For Si7Ge4C3 (R3m), which biaxial strain in the (0001) plane gives a density of 3.908 g/cm³, within 0.008 g/cm³? Each run is a PET-OMat-S calculation in UPET. Only the following settings are available: -3, -2, -1 and 0 %.

Start at 0 %. Result: 3.792 g/cm³. Because stretching a crystal usually lowers its density and the current value is too low, the next setting to try is −1 %. This yields 3.843 g/cm³.

The last two runs define a straight line. It hits the target near −2.3 %. The run at −2 %, the nearest setting, gives 3.891 g/cm³. The value moved toward the target but did not reach it. A run further on, at −3 %, gives 3.933 g/cm³. No setting meets the tolerance. −3 % and −2 % are neighbouring settings. The target 3.908 g/cm³ lies between their results, but neither result is close enough. The closer one is −2 %, with 3.891 g/cm³. A straight line between the two results reaches the target at about −2.4 %.